**Exercise: finding a target elastic constant C12 among elemental crystals**

The task is to find, among 12 elemental crystals, one with an elastic constant C12 of 146.3 GPa within 8.0 GPa. Candidates are calculated one after another using AM05 in SIESTA 5.4.2. The following table gives the volume per atom for each candidate, as found in earlier calculations.

| candidate | volume per atom (Å³) |
|---|---|
| Pt (fcc) | 14.924 |
| Ge (P6_3/mmc) | 23.498 |
| C (diamond) | 5.655 |
| Mo (bcc) | 15.346 |
| Sc (bcc) | 24.006 |
| W (bcc) | 15.721 |
| Al (fcc) | 15.818 |
| Na (bcc) | 36.675 |
| Li (bcc) | 20.156 |
| Ge (diamond) | 23.604 |
| Hf (fcc) | 21.516 |
| C (P6_3/mmc) | 5.717 |

Among elemental crystals, a larger volume per atom has mostly gone with a lower elastic constant C12 in earlier results. This helps us decide which candidate to try. First, C (P6_3/mmc) is calculated, giving an elastic constant C12 of 110.7 GPa. Too low. A smaller volume per atom should help, so C (diamond) is next, with a volume per atom of 5.655 Å³. It gives 140.7 GPa. That matches the target of 146.3 GPa within the tolerance, and the search is complete after two runs.